The task was to find the share of Sb replaced by As at which the lattice parameter b of AlGaInSb3 (Imm2) reached 4.43 Å, within 0.02 Å. This was determined with PBEsol calculations in VASP. Only the settings 0, 33.3, 66.7, 83.3 and 100 % were available for runs.

At 33.3 %, the initial run yielded 4.32 Å. Too low. A further run at 66.7 % was made to establish the direction and returned 4.21 Å.

That step was in the wrong direction. A run at 0 % on the opposite side followed and returned 4.43 Å. This satisfied the target value, 4.43 Å, within the tolerance. The search was stopped after three runs.